**Determination of the pressure that gave H2C11OF4 (P-1) the wanted minimum direct gap**

For H2C11OF4 (P-1), the pressure was sought at which the minimum direct gap equalled 2.439 eV to within 0.020 eV. All runs used HSE06+D3(BJ) in the unnamed plane-wave code. The available runs covered 0, 2, 4 and 6 GPa, and nothing in between or beyond.

The search started at 0 GPa, which gave 2.901 eV.

Since the first run was already at the limit of the range and gave too high a value, the remaining settings all lay in one direction. 2 GPa was selected next. Result: 2.723 eV.

By linear estimate from the two latest runs, the target lay near 5.2 GPa. The next run used 6 GPa and gave 2.442 eV.

That value lay within the tolerance, and the search was closed.